**Which of the crystals that contain titanium has the wanted density**

The search covers 14 crystals that contain titanium, looking for a density of 5.041 g/cm³ give or take 0.300 g/cm³. Each candidate is calculated in turn, with HSE06 in the unnamed code. The mean atomic mass of each candidate is already known and is listed below.

```
candidate,structure,mean atomic mass (u)
HfTiC2,R-3m,62.6
TiCu2,Cmcm,58.3
Ti3PO2,P-3m1,34.4
Zr3Ti3SiGe2,P-62m,65.6
ZrTiW2N2,Amm2,89.1
Ti3WC4,I4/mmm,46.9
TiGeP2O,Cc,39.7
TiTa3C4,Pmmm,79.8
Ti3Cu,Pm-3n,51.8
TiSi2,Cmcm,34.7
Hf2TiN,Cmmm,104.7
Ti3SnC,Pm-3m,54.9
SrTiNiAs2,I-4m2,68.8
TiMo3,Immm,83.9
```

Among crystals that contain titanium, a higher mean atomic mass has mostly gone with a higher density in earlier results. The search uses this as a guide, within crystals that contain titanium.

First candidate: Hf2TiN. It gives 10.588 g/cm³.

Since the value is too high, HfTiC2 is chosen for its lower mean atomic mass of 62.6 u. Its result is 9.237 g/cm³.

Too high. The next candidate should have a lower mean atomic mass, so Ti3PO2 (34.4 u) is tried. It gives 5.075 g/cm³.

This is the crystal in question, and the search ends.